Search across 14 films with (010) faces. Target net spin moment per atom: 1.0 μB ± 0.1 μB. Each candidate is run with PBEsol in VASP 6.6.1.

Earlier calculations supply density of states near the Fermi level for all candidates, listed below.

```
candidate       crystal structure                    film  DOS within 0.2 eV of the Fermi level (states/eV per atom)
Co3B2C(010)                     –  11 Å, C at the surface                                                      0.638
NbMn(010)                    Cmmm                  13.4 Å                                                      1.125
MnCrAs2(010)               Pmc2_1                   6.1 Å                                                      0.717
Fe3B10P2(010)                   –   8 Å, P at the surface                                                      0.386
CrPbO4(010)                  Cmmm                   6.7 Å                                                      0.425
FeNiPd(010)                  Imm2                   8.8 Å                                                      1.069
Mn2AsP(010)                Pmc2_1                   5.9 Å                                                      0.834
CoNiCu(010)                  Imm2                   8.8 Å                                                      1.220
TiAl6Ni(010)                 C2/m                   3.9 Å                                                      0.722
Nb2VWO8(010)                 Cmm2                   3.4 Å                                                      0.364
MnCoP(010)                   Pnma                   6.8 Å                                                      0.666
CoCu3Ag(010)                 Imm2                   5.4 Å                                                      0.898
Fe3NiPdPt(010)               Amm2                   7.4 Å                                                      0.919
Co2Pd4Si3(010)               Amm2                  20.6 Å                                                      0.628
```

Earlier results on films with (010) faces show a trend: where density of states near the Fermi level is higher, net spin moment per atom is mostly larger. Candidates are chosen with this in mind. First candidate: FeNiPd(010). Net spin moment per atom: 1.3 μB. Result too high. Next candidate Fe3NiPdPt(010), density of states near the Fermi level 0.919 states/eV per atom, lower than before. Result 1.7 μB. The result for Fe3NiPdPt(010) moved away from the target, against the rule of thumb. Density of states near the Fermi level is not all that counts. Result too high. Next candidate Co2Pd4Si3(010), density of states near the Fermi level 0.628 states/eV per atom, lower than before. Result 0.1 μB. Straight-line estimate for density of states near the Fermi level: 0.792 states/eV per atom. Of the remaining crystals, Mn2AsP(010) (0.834 states/eV per atom) comes closest. Result 1.0 μB. That matches the target of 1.0 μB, so this crystal is the answer. Search closed after four runs.